For CuI (zinc blende), the question was which biaxial strain in the (111) plane would bring the maximum zone-centre phonon frequency without LO shift to 152 cm⁻¹, within 1 cm⁻¹. Runs with PBEsol in VASP were made to settle it. Calculations were limited to the settings -2.25, -1.5, -0.75 and 0 %.

At 0 %, the first calculation gave 146 cm⁻¹.

With the first run at the end of the available range and its result too low, every remaining candidate lay on one side. We took -1.5 % next and obtained 152 cm⁻¹.

The result was close enough to 152 cm⁻¹, within the tolerance, and the search stopped here.